At which biaxial strain in the (001) plane does the volume per atom of BaCu2S2 (I4/mmm) come to 19.061 Å³, within 0.030 Å³? We answer this with PET-OMat-S+D3(BJ) calculations in UPET 0.3.1. Runs are available at 0, +1, +2 and +3 % and at no other setting.

We start at 0 % and obtain 18.448 Å³. It is known that stretching a crystal usually gives it more volume. As the present result is too low, the search continues with +2 % and finds 18.829 Å³.

The last two runs define a straight line that hits the target at about +3.2 %. We calculate at the nearest available setting, +3 %, which gives 19.053 Å³. That meets the target of 19.061 Å³ within the tolerance, and the search stops after three runs.